## Choosing the pressure for VNi2 (Immm) to reach a set lattice parameter b

The target is a lattice parameter b of 3.515 Å for VNi2 (Immm), to within 0.001 Å. Runs with PET-OMAD-S in UPET at different values of the pressure are used to locate it. The calculations are restricted to the following settings: 0, 1.5, 3 and 4.5 GPa.

We begin at 0 GPa, which yields 3.521 Å.
Because pressure usually shortens the lattice parameters, a result that is too high tells us which side of the range to try next. We therefore choose 3 GPa and obtain 3.508 Å.
Based on a linear estimate through the last two runs, the target should lie at about 1.4 GPa. At 1.5 GPa, the nearest available setting, the result is 3.515 Å.
This lies within the tolerance, which completes the search.